Calculations with PET-OMat-S, performed in UPET 0.3.1, are used to determine the biaxial strain in the (001) plane at which the mean nearest-neighbour distance of RuGe (P2_13) equals 2.464 Å to within 0.001 Å. Within this study, a crystal can be evaluated at -3, -1.5, 0, +1.5 and +3 % only.

A first calculation is made at 0 % and returns 2.458 Å. The result up to this point is too low. Given that stretching a crystal usually moves its atoms apart, the setting +3 % is examined next. It gives 2.471 Å. A linear estimate from the two latest runs gives approximately +1.4 %. The nearest available setting is +1.5 %, where the result is 2.464 Å. This agrees with the target of 2.464 Å within the tolerance, and the search ends after three runs.